This entry records a search over biaxial strain in the (0001) plane for GaN (wurtzite). The target is a minimum direct gap of 2.857 eV, within 0.020 eV, and each run is an HSE06@PBE calculation in GPAW. I used structures relaxed with PBEsol as input for these calculations. The available runs cover 0, +0.8, +1.6 and +2.4 % and nothing in between.

Starting at 0 %, I obtain 3.208 eV.
My first run used a setting at one end of the available range, and the value came out too high. That left only the settings on one side. I ran +1.6 % next, and it gave 2.988 eV.
From a straight line through the last two runs I expect the target near +2.55 %, so I go to +2.4 %, the closest available. The result is 2.857 eV.
That is within the tolerance, so I ended the search here after three runs.